Target: a density of 2.41 g/cm³ for Mg2PBr (R3m), within 0.01 g/cm³, set by biaxial strain in the (11-20) plane. Runs use SevenNet-0 in SevenNet. The choice of setting is restricted to -3, -2, -1 and 0 %.

At -2 %, the first result is 2.47 g/cm³. So far the value is too high, and stretching a crystal usually lowers its density. This points to -1 %, which gives 2.44 g/cm³.

By a straight line through the last two results, the target lies at about 0.0 %. Run at the nearest setting, 0 %: 2.41 g/cm³. The target 2.41 g/cm³ is met within the tolerance, which ends the search after three runs.